### Pressure as a control on the density of Ta2Nb5VN8 (P3m1)

We ask at which pressure the density of Ta2Nb5VN8 (P3m1) reaches 8.392 g/cm³, within 0.020 g/cm³, and answer this with PET-MAD-S 1.6 calculations in UPET. It should be kept in mind that the calculations were restricted to 0, 3, 6, 9 and 12 GPa.

A first calculation at 0 GPa gives a value of 8.075 g/cm³. The current value is too low, and the physics offers a clear guide here: pressure raises the density. Following this, the search turns to 3 GPa, where the value is 8.185 g/cm³. The last two runs, joined by a straight line, point to roughly 8.6 GPa. At 9 GPa, the closest setting available, the value is 8.389 g/cm³. This meets the target of 8.392 g/cm³ within the tolerance, which concludes the search after three runs.

Taken together, the runs described above are shown in the table that follows, in the order they were completed.

| pressure (GPa) | density (g/cm³) |
|---|---|
| 0 | 8.075 |
| 3 | 8.185 |
| 9 | 8.389 |